The question is which of 10 sheets that contain hydrogen has an electron affinity of 2.232 eV, within 0.100 eV. The electron affinity is calculated for one candidate at a time with rev-vdW-DF2 in VASP. The table below lists the band gap of each candidate, as known from earlier calculations.

| candidate | form | band gap (eV) |
|---|---|---|
| ZnCdH4O4 | 2 layers | 2.0 |
| Mg2H2O3 | single layer | 2.4 |
| CdH2O2 | single layer | 2.1 |
| Si3H | single layer | 0.9 |
| ScHO2 | single layer | 3.8 |
| NiH2O2 | 3 layers | 0.9 |
| GeH | 2 layers | 0.9 |
| AlHO2 | 3 layers | 4.1 |
| MoSiH4N2 | single layer | 1.8 |
| MgH2O2 | 2 layers | 3.1 |

Among sheets that contain hydrogen, the earlier results show a trend: a larger band gap mostly comes with a smaller electron affinity. This tells us where to look.

1. First up is MoSiH4N2, and its electron affinity is 4.705 eV.
2. Since the result is too high, I moved to a crystal with a larger band gap, namely AlHO2 (4.1 eV), which gives 1.657 eV.
3. Fitting a straight line to the last two results suggests a band gap of about 3.7 eV. Among the remaining candidates, ScHO2 (3.8 eV) is nearest, and it gives 1.591 eV.
4. With ScHO2 the value went the wrong way, contrary to the expected trend. The band gap clearly does not determine everything. Since the result is too low, I moved to a crystal with a smaller band gap, namely Mg2H2O3 (2.4 eV), which gives 1.572 eV.
5. Mg2H2O3 does not follow the rule of thumb: its result is further from the target. So other factors besides the band gap play a role. Since the result is too low, I moved to a crystal with a smaller band gap, namely ZnCdH4O4 (2.0 eV), which gives 2.300 eV.

This crystal matches the target within tolerance, which ends the search.